**Selecting from crystals of space group Cm by minimum direct gap**

Of 15 crystals of space group Cm, which reaches a minimum direct gap of 0.94 eV (tolerance 0.08 eV)? Each candidate is calculated in turn with MS2 in GPAW. All structures had been relaxed with PBE prior to the calculations. The table gives the known mean atomic mass of each candidate.

| candidate | mean atomic mass (u) |
|---|---|
| Ga4In4As3P5 | 69.86 |
| Si5SnC6 | 27.60 |
| AlGa6As5P2 | 62.99 |
| AlIn2As2P | 72.91 |
| Y2AlBN4 | 33.95 |
| YAlGa2N4 | 38.92 |
| Ga4As3P | 66.83 |
| AlGaInP3 | 50.74 |
| AlGa3As2P2 | 55.99 |
| AlGa2BN4 | 29.16 |
| Sc2AlBN4 | 22.97 |
| AlGa2N3 | 34.74 |
| Al2GaAs2P | 50.75 |
| Ga4B3P7 | 37.72 |
| AlIn2BN4 | 40.43 |

Earlier results for crystals of space group Cm show that a higher mean atomic mass mostly goes with a smaller minimum direct gap. This guides the choice of the next candidate. First candidate: YAlGa2N4, with a minimum direct gap of 2.04 eV. The result is too high. The next candidate is AlGa6As5P2, with a higher mean atomic mass of 62.99 u. It gives 1.22 eV. A straight line through the last two results puts the target at a mean atomic mass of about 71.21 u. Nearest among those left: Ga4In4As3P5 (69.86 u), giving 0.70 eV. From a linear estimate the target lies at a mean atomic mass of about 66.69 u. Ga4As3P, with 66.83 u, comes nearest of those left and gives 0.94 eV. This crystal meets the target within tolerance, found after four runs. End of search.